For Zn (hcp), we look for the pressure at which the minimum optical phonon frequency equals 76.60 cm⁻¹ within 0.90 cm⁻¹. Each run uses PBEsol in VASP 6.6.1. We can run the calculation only at 0, 4, 8 and 12 GPa.

The first run, at 0 GPa, gives 73.04 cm⁻¹.

The search begins at one end of the available settings. The result lies below the target, which points the search inward. The run with 8 GPa follows and gives 83.41 cm⁻¹.

Drawing a straight line through the last two results, we expect the target at about 2.7 GPa. The nearest setting we can use is 4 GPa, which yields 76.88 cm⁻¹.

With 76.88 cm⁻¹ at 4 GPa, we reach the target. The search takes three runs in all.